Using GPAW with PBEsol, we determined which share of S replaced by Se brings the band gap of VCu3S4 (P-43m) to 0.812 eV, allowing a deviation of 0.010 eV. Prior to these calculations, the geometries were optimised with PBE. Runs are available at 0, 25, 50, 75 and 100 % and at no other settings.

The first run, at 100 %, gives 0.756 eV. Since the first run was made at an extreme setting and the value obtained was too low, the remaining settings all lie on one side. Of these, 50 % is the next, and it gives 0.806 eV. As this falls within the tolerance, the search stops, having taken two runs in total.